Finding the biaxial strain in the (001) plane at which OsMo3 (Pm-3n) reaches the wanted density

The question here is at which biaxial strain in the (001) plane the density of OsMo3 (Pm-3n) reaches 12.43 g/cm³, within 0.04 g/cm³. I answered it with PET-OMat-S calculations in UPET. I should say that runs are possible at -2.4, -1.2, 0, +1.2 and +2.4 % and at nothing in between.

The first setting tried was +1.2 %, and it gave 12.63 g/cm³. The value so far is too high. Since stretching a crystal usually lowers its density, the next setting belongs on the side that corrects this, so I tried +2.4 %, which gives 12.42 g/cm³. That meets the target within the tolerance, so there was no need to go further. In all, the search used two runs.